**Search over pressure for a given density in Nb2VSi5Ge (I4mm)**

At which pressure does the density of Nb2VSi5Ge (I4mm) reach 5.764 g/cm³, within 0.020 g/cm³? This is answered with PBE calculations in CP2K. Calculations can be carried out only at the following settings: 0, 3, 6 and 9 GPa.

The search starts at 3 GPa, which gives 5.801 g/cm³. Physically, pressure raises the density. The value so far being too high, the next run uses 0 GPa and produces 5.697 g/cm³. Results for the neighbouring settings 0 GPa and 3 GPa lie on either side of the target of 5.764 g/cm³, and both miss the tolerance. Closest is 3 GPa, which gives 5.801 g/cm³. A linear estimate between the two puts the target at about 1.9 GPa.